Crystals that contain scandium: locating a crystal with a prescribed maximum zone-centre phonon frequency without LO shift

Among 14 crystals that contain scandium, the aim was to find one with a maximum zone-centre phonon frequency without LO shift of 687.7 cm⁻¹ within 20.0 cm⁻¹. The maximum zone-centre phonon frequency without LO shift was calculated for one candidate at a time with vdW-DF-cx in SIESTA.

The search was guided by the known mean atomic mass of each candidate, given in the table below.

| candidate | mean atomic mass (u) |
|---|---|
| ScN (rock salt) | 29 |
| Sc2GaInS6 (R3) | 47 |
| LaSc3 (Fm-3m) | 68 |
| ScAlN2 (R-3m) | 25 |
| MgSc (CsCl type) | 35 |
| Sc2Br3F3 (R3) | 48 |
| ScInSiS (P3m1) | 55 |
| ScGaCu2O4 (P-3m1) | 38 |
| ScPdP (half-Heusler) | 61 |
| Sc2Br3Cl3 (R3) | 54 |
| Sc2I3Br3 (R3) | 89 |
| Sc2GaInSe6 (R3) | 75 |
| ScPdAs (half-Heusler) | 75 |
| Sc2AlN3 (I-4m2) | 26 |

The choice was guided by earlier results for crystals that contain scandium, in which a higher mean atomic mass mostly went with a lower maximum zone-centre phonon frequency without LO shift.

1. For Sc2I3Br3, the first crystal calculated, the result was 278.9 cm⁻¹.
2. Since the value fell short of the target, the next candidate had a lower mean atomic mass. This was Sc2GaInS6 (47 u), which gave 344.2 cm⁻¹.
3. As the last result was too low, the search moved to a lower mean atomic mass and took ScAlN2 (25 u), giving 680.8 cm⁻¹.

This crystal met the requirement, and the search ended after three runs.